Which of the crystals that contain titanium has the wanted formation energy

Among 14 crystals that contain titanium, I searched for a formation energy of -0.690 eV/atom within 0.050 eV/atom, running HSE06 in the unnamed plane-wave code for one candidate at a time.

Known beforehand for each candidate is its mean atomic mass:

```json
[
  {"candidate": "Mg2TiGeSe6", "structure": "R3", "mean atomic mass (u)": 64},
  {"candidate": "TiIr7", "structure": "Fm-3m", "mean atomic mass (u)": 174},
  {"candidate": "TiTaNb2C4", "structure": "P3m1", "mean atomic mass (u)": 58},
  {"candidate": "TiNbAl4", "structure": "Amm2", "mean atomic mass (u)": 41},
  {"candidate": "HfTi3CN3", "structure": "Pm-3m", "mean atomic mass (u)": 47},
  {"candidate": "Ti2AlN", "structure": "P6_3/mmc", "mean atomic mass (u)": 34},
  {"candidate": "Ti3Nb3SiGe2", "structure": "P-62m", "mean atomic mass (u)": 66},
  {"candidate": "TiV2N", "structure": "P4/nmm", "mean atomic mass (u)": 41},
  {"candidate": "ZrTiSi2Ge2", "structure": "F222", "mean atomic mass (u)": 57},
  {"candidate": "TiVO4", "structure": "Pnc2", "mean atomic mass (u)": 27},
  {"candidate": "TiNbPd14", "structure": "Cmmm", "mean atomic mass (u)": 102},
  {"candidate": "Ti2Co3PtIr2", "structure": "C2/m", "mean atomic mass (u)": 107},
  {"candidate": "TiMo2N", "structure": "P4/nmm", "mean atomic mass (u)": 63},
  {"candidate": "Ti6AlSnC2", "structure": "Fm-3m", "mean atomic mass (u)": 46}
]
```

Among crystals that contain titanium, a higher mean atomic mass has mostly gone with a higher formation energy in earlier results, so the search uses that. I started with TiMo2N. Result: -0.816 eV/atom. That is below target. Next is Ti3Nb3SiGe2, with a higher mean atomic mass of 66 u. Result: -0.718 eV/atom. That is close enough to -0.690 eV/atom to be within the tolerance, so this crystal is the one sought.